For K2Na2I2O (I4/mmm), we look for the pressure at which the minimum direct gap comes to 1.561 eV, allowing a deviation of 0.006 eV. Each run uses PBEsol in GPAW 26.7.0. Calculations are available only at the following settings: 0, 1, 2 and 4 GPa.

The first run, at 2 GPa, gives 1.500 eV. So far the value is below the target. A second point at 0 GPa gives 1.435 eV. From a linear estimate based on the last two results, the target lies near 3.9 GPa. At 4 GPa, the closest setting, the result is 1.558 eV. Since this result is within the tolerance of the target, no further run is needed.